I want the pressure at which the minimum direct gap of Ba3Ti2PbO9 (Amm2) reaches 2.00 eV, within 0.04 eV. I calculate it with PBEsol in Quantum ESPRESSO. The geometries come from an earlier PBE relaxation. I can only run the calculation at 0, 4, 8 and 16 GPa.

Starting point 0 GPa. Result: 1.66 eV. I started at one end of the available settings and the value was too low. Every remaining setting lies on one side. With 4 GPa the value is 1.79 eV. The last two points, joined by a straight line, put the target near 10.5 GPa. Closest available: 8 GPa. It gives 2.00 eV. This is close enough to 2.00 eV. The search ends after three runs.

Below are all runs, in the order in which I ran them.

| pressure (GPa) | minimum direct gap (eV) |
|---|---|
| 0 | 1.66 |
| 4 | 1.79 |
| 8 | 2.00 |